# Screening of crystals of four elements for a prescribed formation energy

Objective: identify which of 13 crystals of four elements has a formation energy of −2.856 eV/atom, within 0.100 eV/atom. The formation energy is calculated for one candidate at a time with PBEsol in GPAW. For guidance, the previously known mean atomic mass of each candidate is listed.

| candidate | structure | mean atomic mass (u) |
|---|---|---|
| Ba2HfGeO6 | P4/mmm | 62 |
| Ta2Co3IrRu2 | C2/m | 117 |
| Ti2Nb2CN3 | I4/mmm | 42 |
| CsKCa2P2 | Pmmm | 52 |
| Cu5AgPtRu | Pmm2 | 90 |
| Cd5TeSe2S2 | Imm2 | 91 |
| LiInPI | R3m | 70 |
| Zr4AlGaC2 | P-6m2 | 61 |
| Si3Ge5Sn3C | P3m1 | 68 |
| Ti2TaSiC2 | P3m1 | 55 |
| Hf4W3MoSi8 | Pm | 99 |
| RbYTeO | Pmm2 | 79 |
| Ba2LaVO6 | C2/m | 56 |

In earlier results for crystals of four elements, crystals with a higher mean atomic mass mostly also had a higher formation energy, and this is used to direct the search.

1. Starting with RbYTeO, the calculation yields a formation energy of −1.776 eV/atom.
2. To lower the result, Ba2LaVO6 is chosen, whose mean atomic mass is lower (56 u). Its value is −2.866 eV/atom.

The search is complete: the crystal sought has been identified after two runs.